Among 9 crystals of space group Fddd, which one has a maximum zone-centre phonon frequency without LO shift of 201.35 cm⁻¹, within 5.00 cm⁻¹? Calculations with PET-MAD-S 1.6 in UPET 0.3.1 check one candidate at a time.

We already have the volume per atom of each candidate from earlier calculations. They are listed below.

\begin{tabular}{lr}
\hline
candidate & volume per atom (Å³) \\
\hline
VSi2 & 12.4 \\
TiSi2 & 13.9 \\
NbSi2 & 14.5 \\
K2AgSbS4 & 28.8 \\
Al2Ru & 13.8 \\
Rb2Pd3Te4 & 32.2 \\
HfSi2 & 16.0 \\
ZrSi2 & 16.7 \\
TaSi2 & 14.3 \\
\hline
\end{tabular}

Earlier results for crystals of space group Fddd show that a larger volume per atom mostly goes with a lower maximum zone-centre phonon frequency without LO shift. We use this to choose.

HfSi2 is calculated first. Its maximum zone-centre phonon frequency without LO shift is 348.77 cm⁻¹. The result is above the target. We pick a crystal with a larger volume per atom. This is Rb2Pd3Te4, at 32.2 Å³. It gives 199.38 cm⁻¹. This is the crystal we were looking for.